### Target minimum direct gap of Be3Cd3Se5S (P3m1): scan over biaxial strain in the (0001) plane

The task was to find the biaxial strain in the (0001) plane at which the minimum direct gap of Be3Cd3Se5S (P3m1) reached 0.50 eV, within 0.03 eV. This was answered with calculations using PBEsol in GPAW. Before these calculations, the structures were relaxed with PBE. Calculations were possible only at -4.5, -3, -1.5 and 0 %, so the search was restricted to these settings.

Starting at 0 %, the calculation returned 0.84 eV.

The first result, obtained at the end of the available range, was too high. Only one direction was left to search, and -1.5 % was tried next. It gave 0.69 eV.

A straight line through the last two runs reached the target at about -3.4 %. The nearest available setting was -3 %, which gave 0.50 eV.

This met the requirement, and no further runs were made.